**Searching crystals of four elements for a wanted formation energy**

The question is which of 12 crystals of four elements reaches a formation energy of -2.93 eV/atom within 0.10 eV/atom. Each candidate gets its own PBE calculation in Quantum ESPRESSO 7.5. From earlier calculations I already have the mean nearest-neighbour distance for every candidate, listed below.

| candidate | structure | mean nearest-neighbour distance (Å) |
|---|---|---|
| Al7Ni3WMo | P312 | 2.640 |
| TiV2WO8 | Pm | 1.919 |
| Ba2ZrTiO6 | P4/mmm | 2.203 |
| NaTi2BiO6 | P4/mmm | 2.095 |
| Zn3HgTe2Se2 | P3m1 | 2.594 |
| ZrHfMo4N6 | P3m1 | 2.205 |
| Ba2CaMoO6 | Fm-3m | 2.182 |
| LaTa2AlO8 | P2 | 1.966 |
| CsGaSO | Pmm2 | 2.280 |
| Sr2TiRuO6 | P4/mmm | 2.121 |
| LaAl2BiO6 | Imm2 | 2.016 |
| AlInAg2O4 | P-6m2 | 2.081 |

The choice is guided by earlier results for crystals of four elements, where a larger mean nearest-neighbour distance has mostly come with a higher formation energy.

Starting with Ba2CaMoO6, I obtain a formation energy of -2.70 eV/atom. The result is too high. Next is Sr2TiRuO6, whose mean nearest-neighbour distance is smaller at 2.121 Å, and it gives -2.47 eV/atom. Sr2TiRuO6 did not behave as the rule of thumb predicts and moved the value away from the target. I conclude that the mean nearest-neighbour distance is not everything and continue. To bring the value down I go to a smaller mean nearest-neighbour distance: LaAl2BiO6 at 2.016 Å gives -2.65 eV/atom. That is too high, so I take a crystal with a smaller mean nearest-neighbour distance: LaTa2AlO8, with 1.966 Å. It gives -2.95 eV/atom. That matches the target of -2.93 eV/atom, so the search ends here after four runs.